Selection by density within a set of crystals of space group P3m1

This search covers 13 crystals of space group P3m1. The target is a density of 5.25 g/cm³, within 0.20 g/cm³. MACE-MPA-0+D3(BJ) calculations in MACE are run for one candidate at a time. The following table gives the mean atomic mass of all candidates. These values were available before the search.

| candidate | mean atomic mass (u) |
|---|---|
| AlIn7Te2Se3S3 | 88.7 |
| ZrHf2Se5S | 97.2 |
| SiPbN2 | 65.8 |
| SiSeS | 46.4 |
| BiAsTe2 | 134.8 |
| La5YO9 | 61.8 |
| ZrHf2SeS5 | 76.4 |
| CuI | 95.2 |
| AlInP2 | 50.9 |
| ZrSeS | 67.4 |
| CuAsPCl | 51.2 |
| Al2CS | 24.5 |
| Al5InP6 | 36.3 |

The choice of candidates follows a trend seen in earlier results for crystals of space group P3m1. In these, a higher mean atomic mass usually comes with a higher density. Candidate one is AlInP2. Its calculated density is 3.69 g/cm³. The target is higher than this result. A candidate with a higher mean atomic mass is therefore chosen. AlIn7Te2Se3S3, at 88.7 u, gives 5.02 g/cm³. A straight line through the last two results puts the target at a mean atomic mass of about 95.2 u. Of the crystals left, CuI comes nearest with 95.2 u, and it gives 6.25 g/cm³. The search ends here without a match. The results so far and the search rule place the wanted crystal at a mean atomic mass between 88.7 u and 95.2 u. None of the untried candidates has a mean atomic mass in that range. The closest result was that of AlIn7Te2Se3S3, at 5.02 g/cm³.